**Matching a desired shear modulus within a set of crystals that contain nitrogen**

The question here is which of 10 crystals that contain nitrogen has a shear modulus of 175.3 GPa, within 6.0 GPa. The shear modulus is calculated one candidate at a time with PET-OMat-S in UPET.

The following table lists the formation energy of each candidate, taken from earlier calculations.

| candidate | structure | formation energy (eV/atom) |
|---|---|---|
| InN | rock salt | 0.2494 |
| NbVN2 | P6_3/mmc | -1.0357 |
| Ti2VCN2 | I4mm | -1.2571 |
| Nb5C2N3 | P-6m2 | -0.8058 |
| NbCrN2 | P3m1 | -0.6160 |
| Y4Sc3GaN8 | P2/m | -1.5647 |
| Zr8Al4CN3 | P-3m1 | -1.0215 |
| Sc3AlInN5 | C2/c | -1.3086 |
| Sr6AlGaN6 | P-6 | -0.7653 |
| Ta4CN | P-3 | -0.7857 |

For crystals that contain nitrogen, previous results indicate that the shear modulus is mostly lower where the formation energy is higher. This trend is used to choose candidates.

The search begins with Ta4CN. Its calculated shear modulus is 121.2 GPa. That is below the target, so we choose Ti2VCN2, whose formation energy of -1.2571 eV/atom is lower. It gives 173.1 GPa. The search is complete after two runs, with this crystal as the result.